Finding the share of Hg replaced by Zn that gives HgTe (zinc blende) a chosen Poisson's ratio

We vary the share of Hg replaced by Zn for HgTe (zinc blende). The goal is a Poisson's ratio of 0.3422, within 0.0002. The calculations use Stillinger-Weber in LAMMPS. Only a fixed set of settings is available. These are 0, 25, 50, 75 and 100 %.

At 100 %, the first run gives 0.3270. The first run was made at an extreme setting. Its result was too low. That leaves only the settings on one side. The next choice is 50 %, which gives 0.3419. The result moved toward the target and stopped short. The next setting is 0 %, further on. It yields 0.3469. The target lies between the results at 0 % and 50 %. So the next run is at 25 %, between the two. It gives 0.3423. This result matches 0.3422 within the tolerance. So the search is complete. Interpolation gives a finer answer. Exactly 0.3422 would need about 31.2 %.